Goal: a mean nearest-neighbour distance of 2.5116 Å, within 0.0400 Å. Candidates: 13 crystals of three elements. Method: PBE in VASP 6.6.1, one candidate per run.

The mean atomic mass of each candidate is already known:

| candidate | structure | mean atomic mass (u) |
|---|---|---|
| WMoO6 | R-3m | 47 |
| YSc6N7 | R-3m | 33 |
| La4BiSb | I4mm | 148 |
| GaCd6Bi | R-3m | 119 |
| Hg5TeSe4 | I-4m2 | 145 |
| Ti3SnO8 | R-3 | 33 |
| MgZn5O6 | R3 | 37 |
| Zn2SeS | P3m1 | 60 |
| CdSiAs2 | R3m | 73 |
| GeSnN2 | P2_1/c | 55 |
| FeNi2Pt | Pmmm | 92 |
| FeRu2Sn | Heusler | 94 |
| Tl3SbS4 | I-43m | 108 |

We choose by mean atomic mass. For crystals of three elements, a higher mean atomic mass has mostly gone with a larger mean nearest-neighbour distance.

First candidate: Zn2SeS. Result: 2.3916 Å.

This is too low, so we need a higher mean atomic mass. CdSiAs2 has 73 u. Its result is 2.4385 Å.

Below the target. The next candidate, FeNi2Pt, has a higher mean atomic mass of 92 u. It gives 2.5357 Å.

This crystal matches the target. The search ends.